Question: which of 12 crystals of space group C2/m that contain oxygen has a band gap of 2.430 eV, within 0.100 eV? Band gap was calculated one candidate at a time with LDA in FLEUR. Before these calculations, all crystal structures were relaxed with r2SCAN.

Mean atomic mass is available for all candidates beforehand:

```
candidate,mean atomic mass (u)
TiRu3O8,40
MgZn4O5,37
GaInO3,47
HfTi2TaO8,49
AlGaCu2O4,36
Si3GeO8,24
SiGeSn2O8,39
Mg2GeSnO6,34
TiRuBi2O6,66
Cd2Ag3BiO6,71
Ba2LaTaO6,69
Si3CO8,19
```

Previous results for crystals of space group C2/m that contain oxygen say that a higher mean atomic mass mostly means a smaller band gap, at least within this group. The search relies on that.

I started with TiRuBi2O6. Result: 0.000 eV. Too low, so next a crystal with a lower mean atomic mass: MgZn4O5 (37 u), which gives 1.422 eV. Too low. Moving to a lower mean atomic mass, I ran Si3GeO8 (mean atomic mass 24 u) and got 3.946 eV. Fitting a line through the last two results gives a mean atomic mass of roughly 32 u. Of the remaining crystals, Mg2GeSnO6 comes closest with 34 u, and gives 2.388 eV. This crystal meets the target within the tolerance. Total: four runs.